## Finding a target Young's modulus among crystals of space group P-4m2

One candidate at a time, the Young's modulus of 8 crystals of space group P-4m2 is calculated with r2SCAN+rVV10 in the unnamed plane-wave code until one comes to 44.79 GPa, within 0.80 GPa. The table lists the formation energy of every candidate, taken from earlier calculations.

\begin{tabular}{lr}
\hline
candidate & formation energy (eV/atom) \\
\hline
ZnCoTe2 & -0.15 \\
TiSiS4 & -1.02 \\
SiPbS4 & -0.35 \\
Li2MnCoP2 & -0.62 \\
CdCoSe2 & -0.24 \\
SiSnS4 & -0.58 \\
SiGeS4 & -0.61 \\
ZnCoS2 & -0.54 \\
\hline
\end{tabular}

Earlier results for crystals of space group P-4m2 show that those with a higher formation energy mostly have a lower Young's modulus. This guides the choice. Starting with SiPbS4 gives a Young's modulus of 41.66 GPa. This is too low, so the next candidate has a lower formation energy: SiSnS4, with -0.58 eV/atom. It gives 45.37 GPa. This is the crystal sought, and the search ends.